**Searching over pressure for a target lattice parameter a in TiPt (CsCl type)**

Using MEAM in LAMMPS 22 Jul 2025, I searched for the pressure that brings the lattice parameter a of TiPt (CsCl type) to 3.1501 Å, within 0.0020 Å. Runs can be done at 0, 3, 6 and 9 GPa and at no other setting.

The first run, at 0 GPa, gave 3.1800 Å. The value so far is too high. Since pressure usually shortens the lattice parameters, I moved to 6 GPa, which gave 3.1511 Å. Since this lies within the tolerance, no further runs were needed. The search took two runs in total.